### Choosing the biaxial strain in the (001) plane that gives Co2Sn3 (P-4c2) a target in-plane stress

Problem: at which biaxial strain in the (001) plane does the in-plane stress of Co2Sn3 (P-4c2) reach −1.80 GPa, within 0.40 GPa? We answer this with MACE-MPA-0 calculations in MACE. Calculations are available only at the following settings: -2, -1, +1 and +2 %.

A first calculation at +2 % returns 3.32 GPa. Physics tells us that more stretching needs more tensile stress. With the current value too high, the search moves to +1 %, which gives 1.72 GPa. Drawing a straight line through the last two points gives an estimate of about −1.2 %. We run the nearest setting, −1 %, and get −1.84 GPa. With this result inside the tolerance, the search ends after three runs.

All of the runs discussed in the steps above are summarised in the table that follows, in the order they were made.

```
strain (%)  in-plane stress (GPa)
2                            3.32
1                            1.72
−1                          −1.84
```